Which of 9 films with (10-10) faces has an electron affinity of 2.0 eV, within 0.1 eV? To find out, we calculate the electron affinity with PBE in Quantum ESPRESSO 7.5, one candidate at a time. Keep in mind that a different method, PBEsol, was used to relax the crystal structures before these calculations were done. Before starting, it helps to look at the band gap of the candidates, which earlier calculations have already provided.

```
candidate        crystal structure                    film  band gap (eV)
SiO2(10-10)                      –   7 Å, O at the surface            2.2
Sr2MgH6(10-10)                   –   9 Å, H at the surface            1.6
AlN(10-10)                wurtzite                  13.5 Å            2.8
BeO(10-10)                wurtzite                   7.0 Å            5.6
Al2InN3(10-10)                   –  8 Å, In at the surface            0.5
Si5Se2O8(10-10)                  –  7 Å, Se at the surface            1.4
InN(10-10)                wurtzite                  12.3 Å            0.3
SiGe(10-10)               wurtzite        13.5 Å, H-capped            0.7
Pb3SeS2(10-10)               P-3m1                  14.6 Å            0.8
```

To choose among the candidates, we relied on a trend seen in earlier results for films with (10-10) faces: a larger band gap mostly goes with a smaller electron affinity.

First we calculate Pb3SeS2(10-10), which gives 3.9 eV. Since we are above the target, we look for a larger band gap. For AlN(10-10) it is 2.8 eV, and the result is 2.9 eV. That lies above the target, so we move to BeO(10-10), which has a larger band gap of 5.6 eV. The calculation gives 1.4 eV. After three runs, the search ends without a match. The results so far and the rule that guided the search indicate that the crystal we want should have a band gap between 2.8 eV and 5.6 eV. None of the candidates left untried falls in that range, however. The closest result came from BeO(10-10), at 1.4 eV.